We sought the biaxial strain in the (001) plane at which the mean nearest-neighbour distance of Fe5Ni2 (C2/m) reaches 2.4004 Å, within 0.0050 Å, using EAM calculations in LAMMPS. Only the settings -2.4, -1.2, 0, +1.2 and +2.4 % are accessible in the present set of runs.

At +1.2 %, the initial calculation yields 2.4210 Å. At this stage the result was too high. It is known that stretching a crystal usually moves its atoms apart, so -1.2 % was chosen next, giving 2.3714 Å. From a straight line through the two most recent points, the target lies at roughly +0.2 %. At 0 %, the closest setting available, we obtain 2.3993 Å. Since this result is within the tolerance, no further runs were needed. In total, the search took three runs.